Among 16 crystals of space group Pm-3m, we look for a crystal whose density equals 3.01 g/cm³ within 0.70 g/cm³. Each candidate is calculated in turn with LDA in the unnamed plane-wave code.

Each candidate's mean atomic mass, known in advance, appears in the table below.

| candidate | mean atomic mass (u) |
|---|---|
| W3N4 | 87 |
| Be | 9 |
| Cu | 64 |
| Ni | 59 |
| Pt | 195 |
| Cu3N | 51 |
| Ge | 73 |
| Re | 186 |
| I | 127 |
| Mg | 24 |
| Cl | 35 |
| Ru | 101 |
| Sc | 45 |
| Y | 89 |
| Br | 80 |
| Os | 190 |

Earlier results for crystals of space group Pm-3m show that those with a higher mean atomic mass mostly have a higher density, and this trend guides the choice among the candidates. A first calculation for Br gives 4.99 g/cm³. To bring the value down, we select Ni, whose mean atomic mass of 59 u is lower, and obtain 8.45 g/cm³. With Ni, the result moves the wrong way, against the rule of thumb. This means mean atomic mass does not account for everything, and we go on with the search. Since the result is too high, the next candidate has a lower mean atomic mass. For Be (9 u), we obtain 1.52 g/cm³. The straight line through the last two results meets the target at a mean atomic mass of about 20 u, so Mg, with 24 u, comes next. It gives 1.56 g/cm³. Since the result is too low, the next candidate has a higher mean atomic mass. For Cl (35 u), we obtain 2.84 g/cm³. This crystal meets the requirement, and no further candidates need checking.